I searched for the biaxial strain in the (0001) plane that gives ZnSiN2 (R3m) a volume per atom of 10.85 Å³, accepting a deviation of 0.04 Å³. All runs used PET-OMat-S+D3(BJ) with UPET 0.3.1. The available settings are limited to -2.4, -1.2, 0, +1.2 and +2.4 %, so the answer has to be taken from among these.

At 0 %, the calculation gives 10.49 Å³. Because stretching a crystal usually gives it more volume, and the current value is too low, the appropriate next step is +2.4 %. The run there gives 10.87 Å³. This lies within the tolerance, so the search ends here.